**Finding a crystal with a chosen ionisation energy among films with (110) faces**

To find which of 11 films with (110) faces has an ionisation energy of 8.44 eV within 0.10 eV, I calculated the ionisation energy for one candidate at a time with HSE06@PBE in GPAW. The crystal structures were relaxed beforehand with PBEsol, not with the method used for these values. Previous calculations have already provided the band gap of all candidates, as shown here:

| candidate | crystal structure | film | band gap (eV) |
|---|---|---|---|
| Ga2AsP(110) | I-42d | 13.7 Å | 1.45 |
| Pb5TeS4(110) | I4/m | 13.4 Å | 1.28 |
| SiGe(110) | zinc blende | 13.8 Å, H-capped | 1.51 |
| ZnSe(110) | zinc blende | 6.0 Å | 2.90 |
| AlP(110) | – | 12 Å, P at the surface | 1.94 |
| Sn2SeS3(110) | Imm2 | 5.2 Å | 1.97 |
| GaAlAs2(110) | Pmn2_1 | 7.2 Å | 1.06 |
| MgCdS2(110) | P4/mmm | 15.9 Å | 1.14 |
| NaAgCl2(110) | P4/mmm | 11.0 Å | 3.01 |
| SrF2(110) | – | 8 Å, Sr at the surface | 7.57 |
| GeSnO4(110) | I4_1md | 6.9 Å | 3.31 |

For films with (110) faces, previous results suggest that the band gap and the ionisation energy tend to rise together. So a candidate with a larger band gap is likely to have a higher ionisation energy as well. First up is SiGe(110), with an ionisation energy of 4.79 eV. We are below the target, so I chose SrF2(110), which has a larger band gap (7.57 eV). The calculation gives 8.39 eV. So this crystal is the one, found after two runs.